At which share of As replaced by P does the lattice parameter c of Al2InAs3 (P3m1) reach 19.6762 Å, within 0.0400 Å? This section answers the question with PET-OMat-S calculations in UPET. You may choose only among 0, 33.3, 50, 83.3 and 100 %, since no other settings can be run.

The first run, at 33.3 %, gives 20.2231 Å. We are above the target, but one run cannot tell us the direction. A second run at 0 % gives 20.4660 Å. The value moved in the wrong direction, so we try 83.3 %, on the opposite side. It gives 19.7863 Å. Following a straight line through the last two points, the target should lie near 97 %. So the next run is at 100 %, the closest setting, and gives 19.6684 Å. This meets the tolerance, and the search finishes.